We ask at which share of Se replaced by Te the density of Zr2SeN2 (P6_3/mmc) reaches 6.66 g/cm³, within 0.02 g/cm³, and answer this with PBEsol calculations in Quantum ESPRESSO. Runs are available at 0, 25, 50, 75 and 100 % and at no other settings.

A first run at 75 % returns 6.77 g/cm³. The value lies above the target. With only one point we cannot tell the direction, so we tried 25 % next and obtained 6.55 g/cm³. The linear estimate based on the last two runs is about 50 %. Running at 50 %, the nearest setting on offer, gives 6.66 g/cm³. The result falls within the tolerance, so this setting is the one we keep.

All of the runs described above are summarised in the following table, in chronological order.

<table>
<tr><th>share replaced (%)</th><th>density (g/cm³)</th></tr>
<tr><td>75</td><td>6.77</td></tr>
<tr><td>25</td><td>6.55</td></tr>
<tr><td>50</td><td>6.66</td></tr>
</table>